Question: at which pressure does the volume per atom of SeS (P2) reach 20.193 Å³, within 0.200 Å³? Calculations with PBE+D3(BJ) in VASP 6.6.1 answer it. Only the settings 0, 1.5, 3 and 4.5 GPa are available for runs.

The first run, at 1.5 GPa, gives 22.207 Å³. So far the value is too high, and pressure lowers the volume per atom. Hence the next run uses 3 GPa. Result: 21.066 Å³.

A straight line through the last two runs reaches the target at about 4.1 GPa. The nearest available setting is 4.5 GPa, which gives 20.250 Å³. The target 20.193 Å³ is met within the tolerance, and the search ends.

In order, the runs were as follows.

| pressure (GPa) | volume per atom (Å³) |
|---|---|
| 1.5 | 22.207 |
| 3 | 21.066 |
| 4.5 | 20.250 |